We look among 11 crystals that contain ruthenium for one with a phonon-limited resistivity at 300 K of 17 μΩ cm, to within 1 μΩ cm. Each candidate is calculated separately with PBEsol in the unnamed code.

Previous calculations provide the Drude plasma energy for every candidate:

| candidate | Drude plasma energy (eV) |
|---|---|
| RhRu (P4/nmm) | 9.00 |
| Ta2PtRu (I4/mmm) | 6.31 |
| Ti3Ru2 (I4/mmm) | 3.95 |
| IrRu2 (CdI2 type) | 9.30 |
| NbCo2Ru (P4/mmm) | 5.41 |
| TiTaRu2 (Heusler) | 5.07 |
| PtRu2 (CdI2 type) | 8.07 |
| Al3PtRu2 (Cmmm) | 5.09 |
| TiTa3Ru2 (P4/mmm) | 3.72 |
| NiCuRu2 (P3m1) | 5.56 |
| Ru2WMo (P4/mmm) | 8.71 |

In earlier results for crystals that contain ruthenium, candidates with a higher Drude plasma energy mostly showed a lower phonon-limited resistivity at 300 K. That trend guides the selection here. The calculation for TiTaRu2, our first candidate, returns 35 μΩ cm. That is above the target, so the next candidate should have a higher Drude plasma energy: Ru2WMo, whose Drude plasma energy is 8.71 eV. It gives 13 μΩ cm. A straight line through the last two results suggests a Drude plasma energy near 8.05 eV. PtRu2, at 8.07 eV, is the nearest remaining candidate and yields 9 μΩ cm. The result for PtRu2 moved away from the target, against the rule of thumb, so Drude plasma energy is not all that counts. The search continues. To bring the value up toward the target, we try a lower Drude plasma energy. Ta2PtRu, at 6.31 eV, gives 16 μΩ cm. This crystal meets the target of 17 μΩ cm within the tolerance, so it is the one we were looking for, found after four runs.